### Reaching a target minimum direct gap for AlGaIn2N4 (Cm) by varying the strain along [100] under uniaxial stress

At which strain along [100] under uniaxial stress does the minimum direct gap of AlGaIn2N4 (Cm) reach 1.73 eV, within 0.01 eV? We answer this with HSE06@PBE calculations in GPAW 26.7.0. The crystal structures had been relaxed beforehand with PBE. The calculations are limited to a fixed set of settings, namely 0, +0.75, +1.5 and +2.25 %.

At 0 %, the starting point, the result is 1.77 eV.

Next came +0.75 %, which gave 1.73 eV. It was chosen because the first run, made at the outermost setting, had produced a value that was too high, leaving only the settings on one side. With the result inside the tolerance around the target of 1.73 eV, the search is complete.